# Volume per atom of BaMnSb2 (I4/mmm) as a function of biaxial strain in the (001) plane

The question is this. At what biaxial strain in the (001) plane does the volume per atom of BaMnSb2 (I4/mmm) reach 30.69 Å³, within 0.04 Å³? We answer it with PBE calculations in the unnamed code. We can only run the calculations at -1, -0.5, 0, +0.5 and +1 %.

To begin, we take -0.5 %. This yields 30.33 Å³. The current value is too low. It is known that stretching a crystal usually gives it more volume. This points towards +0.5 %, which gives 30.68 Å³. The target is met, so the search finishes.